# Exercise: finding a target density among crystals that contain selenium

The task is to find, among 10 crystals that contain selenium, one with a density of 5.12 g/cm³ within 0.08 g/cm³. Candidates are calculated one after another using PBEsol in VASP 6.6.1.

For every candidate, the mean atomic mass is already known and is given in the following table.

| candidate | mean atomic mass (u) |
|---|---|
| YAlSe3 (Imma) | 71 |
| Cd3HgSe4 (Cm) | 107 |
| SrBi2Se6 (P-31m) | 109 |
| CuSe (Cmcm) | 71 |
| Eu4Se3S (Pm-3m) | 110 |
| Cd3SeS2 (P3m1) | 80 |
| Mg3ZnSe4 (P-43m) | 57 |
| Ga2TeSe2 (P1) | 85 |
| LiTaSe2 (P6_3/mmc) | 86 |
| Ge3PbTe2Se2 (C2/m) | 105 |

Previous work on crystals that contain selenium shows that a higher mean atomic mass mostly comes with a higher density, which gives us a sensible order in which to try the candidates.

The first candidate is SrBi2Se6, whose density comes out at 5.87 g/cm³. Since the value is too high, we try Ge3PbTe2Se2, whose mean atomic mass is lower at 105 u. The result is 6.85 g/cm³. Against expectation, the result for Ge3PbTe2Se2 is further from the target. This shows that the mean atomic mass alone does not determine the outcome. We continue the search. To bring the value down, we pick a crystal with a lower mean atomic mass: Cd3SeS2, at 80 u. This gives 5.13 g/cm³. This is the crystal we were looking for, so the search stops here.